This entry finds the strain along [0001] under uniaxial stress at which the mean nearest-neighbour distance of Al3AsP2 (P3m1) reaches 2.378 Å, within 0.001 Å. Calculations with MS2 in GPAW 26.7.0 supply each value. Only the settings -1.5, -0.75, 0, +0.75 and +1.5 % are available for this search.

Starting at 0 %, the calculation gives 2.384 Å. So far the result is too high, and stretching a crystal usually moves its atoms apart. The next run therefore uses −0.75 % and yields 2.377 Å. This lies within the tolerance, so the search stops here. Interpolation between the runs places exactly 2.378 Å at about −0.643 %.